Among 11 crystals with the antifluorite structure, we search for one whose product of resistivity and mean free path is 6.70 ×10⁻¹⁶ Ω m² within 0.20 ×10⁻¹⁶ Ω m². The candidates are calculated one by one with PBEsol, using VASP.

For each candidate, the Fermi velocity from earlier calculations is listed here.

```
candidate  mean Fermi velocity (×10⁵ m/s)
Mg2Cd                               9.442
Ga2Au                              11.291
Ir2N                                5.601
Li2Sn                               6.582
Ir2P                                9.795
Li2Pb                               6.657
Al2Au                              10.957
Fe2P                                3.400
Ag2Pb                              10.449
Co2P                                4.972
Rh2P                                8.845
```

For crystals with the antifluorite structure, earlier calculations show that the product of resistivity and mean free path is mostly larger where the Fermi velocity is higher. We made use of this trend when choosing candidates.

1. The search begins with Fe2P. Its product of resistivity and mean free path is 6.11 ×10⁻¹⁶ Ω m².
2. Since the value is too low, the next choice is Ir2N, with a higher Fermi velocity of 5.601 ×10⁵ m/s. Its result is 6.65 ×10⁻¹⁶ Ω m².

That matches the target of 6.70 ×10⁻¹⁶ Ω m², and the search stops after two runs.